## Matching a set formation energy within crystals that contain tantalum

Among 9 crystals that contain tantalum, the search looks for a formation energy of -0.4067 eV/atom, within 0.0400 eV/atom. Each candidate receives its own calculation with PBE in GPAW. The following table gives the volume per atom of each candidate from earlier calculations.

| candidate | structure | volume per atom (Å³) |
|---|---|---|
| TaAsP | P2/c | 17.209 |
| Zr3Ta3In4 | Amm2 | 21.201 |
| TaSi3Ge2C2 | Cm | 14.688 |
| TaNb3N4 | P-6m2 | 10.674 |
| TaNbGe2 | R-3m | 18.179 |
| TaN | rock salt | 10.776 |
| TiTaSi2 | R-3m | 16.803 |
| TaW2N3 | P-6m2 | 10.518 |
| TaVSi2Ge2 | C2 | 14.883 |

Earlier results for crystals that contain tantalum show that those with a larger volume per atom mostly have a higher formation energy. This guides the choice of candidates.

1. The first result, for TaVSi2Ge2, is -0.2544 eV/atom.
2. Since the value lies above the target, the search picks TaSi3Ge2C2, whose volume per atom of 14.688 Å³ is smaller. It gives 0.1105 eV/atom.
3. With TaSi3Ge2C2, the result drifts away from the target, so the rule based on the volume per atom does not hold here. Since the value lies above the target, the search picks TaW2N3, whose volume per atom of 10.518 Å³ is smaller. It gives -0.4136 eV/atom.

The crystal therefore fits the target, which ends the search.